Out of 12 crystals of space group R-3, which one comes to a minimum direct gap of 6.194 eV, within 0.200 eV? We check the candidates one after another with PBE0@PBE in GPAW. For the geometry, an earlier relaxation with r2SCAN was used. Each candidate's mean atomic mass is known in advance, as the table shows:

| candidate | mean atomic mass (u) |
|---|---|
| Na3YCl6 | 37.06 |
| ZnSiO3 | 28.29 |
| TlSbO3 | 74.83 |
| LiAsF6 | 24.48 |
| LaTaSn2O6 | 65.33 |
| CsAsF6 | 40.23 |
| Ba3WO6 | 69.18 |
| Ba2TaBiO6 | 76.06 |
| ZnSnO3 | 46.42 |
| Mg6TeSeO12 | 27.22 |
| Mg6WTeO12 | 32.46 |
| CdSnO3 | 55.82 |

For crystals of space group R-3, earlier results show that mean atomic mass and minimum direct gap tend to move in opposite directions: a higher mean atomic mass mostly means a smaller minimum direct gap. We use this to pick the next candidate.

We start with TlSbO3, which comes out at 4.121 eV.

The result is below the target, so we turn to a crystal with a lower mean atomic mass, namely CdSnO3 (55.82 u), which gives 3.489 eV.

So CdSnO3 went the wrong way. The rule of thumb does not always hold, and the mean atomic mass is only part of the picture. Since the value falls short, we look for a lower mean atomic mass and choose ZnSiO3, with 28.29 u. Its result is 6.853 eV.

Drawing a straight line through the last two points suggests a mean atomic mass of roughly 33.68 u. The nearest remaining candidate is Mg6WTeO12 (32.46 u), which gives 6.107 eV.

This crystal fits the target of 6.194 eV, and the search ends here.